Search among crystals of space group Fd-3m for a crystal with a set minimum direct gap

Among 10 crystals of space group Fd-3m, a crystal with a minimum direct gap of 1.26 eV, within 0.10 eV, is sought. Candidates are calculated one after the other with HSE06 in VASP 6.6.1. Prior to these calculations, all structures were relaxed with PBE.

Known values of the mean atomic mass are available for every candidate, as listed here.

```
candidate  mean atomic mass (u)
TiO2                         27
Y2Hf2O7                      59
Si3N4                        20
Y2Zr2O7                      43
Ge3N4                        39
AgSbO3                       56
SiO2                         20
SnSe2                        92
Y2Ti2O7                      35
AgNbO3                       50
```

The selection is guided by a trend seen in earlier results for crystals of space group Fd-3m: where the mean atomic mass is higher, the minimum direct gap is mostly smaller.

A first calculation was made for Ge3N4, giving 3.21 eV. Since the result was too high, Y2Hf2O7 was chosen next for its higher mean atomic mass of 59 u. A value of 4.88 eV was obtained. With Y2Hf2O7, the result moved in the wrong direction, contrary to the rule of thumb. The mean atomic mass alone is evidently not decisive, and the search was carried on. Since the result was too high, SnSe2 was chosen next for its higher mean atomic mass of 92 u. A value of 1.20 eV was obtained. The result matches the target, 1.26 eV, and this crystal is accepted. The search is completed after three runs.